This search aimed to find the strain along [111] under uniaxial stress that brings the transverse strain of In (bcc) to 0.85 %, within 0.09 %. All runs used PBE in Quantum ESPRESSO 7.5. Calculations could be set up at -2, -1, +1 and +2 % and at no other settings.

Starting at −1 %, we obtained 0.40 %. Because a crystal that is stretched in one direction usually shrinks across it and the last result was too low, the next setting followed directly: −2 %. Its run gave 0.83 %. This was within the tolerance, so the search ended after two runs.